Finding the biaxial strain in the (001) plane that gives NiPtSiGe (Pmc2_1) its target volume per atom

We want the biaxial strain in the (001) plane at which the volume per atom of NiPtSiGe (Pmc2_1) comes to 14.17 Å³, give or take 0.01 Å³. Calculations with PBEsol in VASP 6.6.1 should tell us. We can run the calculations at -1, -0.5, 0, +0.5 and +1 % and at no other settings.

Our first run is at 0 %. It comes out at 14.03 Å³. So far the result is too low. We know that stretching a crystal usually gives it more volume, so that points to +0.5 % as the next setting. It gives 14.10 Å³.

The straight line through the two most recent runs hits the target around +1.00 %. At +1 %, the nearest available setting, we get 14.17 Å³. The search ends here, since this is within the tolerance. Total: three runs.